The task is to find the strain along [001] under uniaxial stress that gives ScAlO3 (Cm) an effective hole mass of 2.564 mₑ within 0.030 mₑ. Each run is a PBEsol calculation in VASP 6.6.1. Runs are restricted to the following settings: -3.6, -2.4, -1.2 and 0 %.

I started at 0 %, which gives 3.247 mₑ. The opening run was at the limit of the settings and gave too high a value. All other settings are therefore on the same side, and −1.2 % came next. It returned 3.040 mₑ. A straight line through the last two runs reaches the target at about −4.0 %. The nearest available setting is −3.6 %, which gives 2.574 mₑ. The value is acceptably close to 2.564 mₑ, so no further runs are needed.

For reference, this is the full list of runs, in the sequence they were carried out:

```json
[
  {"strain (%)": 0, "hole mass (mₑ)": 3.247},
  {"strain (%)": -1.2, "hole mass (mₑ)": 3.040},
  {"strain (%)": -3.6, "hole mass (mₑ)": 2.574}
]
```